## Tuning the minimum direct gap of WMo3Se6S2 (Cm) by biaxial strain in the (100) plane

For WMo3Se6S2 (Cm), the minimum direct gap should reach 0.95 eV, give or take 0.01 eV. The setting varied is the biaxial strain in the (100) plane, and each run uses PBE+D3(BJ) in the unnamed code. Runs are available only at the following settings: -4.5, -3, -1.5 and 0 %.

Starting at 0 %, the calculation gives 1.21 eV. A first run at the edge of the range gave too high a value. There is nothing further out to try, so the search moves inward to -1.5 %, which yields 1.13 eV. Drawing a straight line through the last two results puts the target near -4.9 %. The closest setting on offer is -4.5 %, and it gives 0.95 eV. That falls within the tolerance, which completes the search in three runs.